Which biaxial strain in the (0001) plane gives Al2AsP (P3m1) the wanted band gap

For Al2AsP (P3m1), the biaxial strain in the (0001) plane is varied until the band gap comes within 0.02 eV of 1.17 eV. All runs use PBEsol in Quantum ESPRESSO 7.5. Runs are available only at 0, +1.2, +2.4 and +3.6 %.

At 0 %, the first result is 1.59 eV. The search began at the end of the range. That first value was too high. So the remaining settings all lie on one side. Next comes +2.4 %, which gives 1.47 eV. Not far enough yet. The next setting is +3.6 %, further in the same direction. It gives 1.18 eV. This lies close enough to the target of 1.17 eV. The search stops after three runs.

The following table collects the runs discussed above, from first to last.

```
strain (%)  band gap (eV)
0                    1.59
2.4                  1.47
3.6                  1.18
```